### Tuning the band gap of BN (P-6m2) by biaxial strain in the (0001) plane

At what biaxial strain in the (0001) plane does the band gap of BN (P-6m2) come to 6.20 eV, within 0.03 eV? Calculations with G0W0@PBE in VASP will settle this. The geometry of each crystal comes from an earlier relaxation with rev-vdW-DF2. The calculations are limited to a fixed set of settings, namely -3, -1.5, 0, +1.5 and +3 %, and no values in between are available.

A first run at -1.5 % yields 6.07 eV. That is too low, and from one run we cannot tell which way to go. So we try 0 % as well, which gives 5.95 eV.

Treating the last two runs as lying on a straight line, the target falls at about -3.1 %. At -3 %, the nearest available setting, we find 6.19 eV. That lies within the tolerance of the target, so the search ends here.